Here is how I found the biaxial strain in the (10-10) plane at which AlIn2Cu3O6 (P-3m1) has a strain normal to the plane of -0.85 %, to within 0.10 %. All runs were done with PBEsol in VASP 6.6.1. Bear in mind that the calculations can be set up at -1, -0.5, +0.5 and +1 % and at no other settings.

My starting point was -1 %, and the result there was 1.12 %. Since the value was too high and a crystal that is stretched in a plane usually gets thinner across it, the sensible next step was +0.5 %. It gave -0.53 %.

From a linear estimate based on the last two runs, the target should lie near +0.79 %, so I went to the nearest available setting, +1 %, and got -1.04 %. The search ended without a match. The target of -0.85 % lies between the results for the neighbouring settings +0.5 % and +1 %, but neither comes within the tolerance. +1 % is the closer one, giving -1.04 %. Interpolating linearly between the two, the target would be reached at about +0.81 %.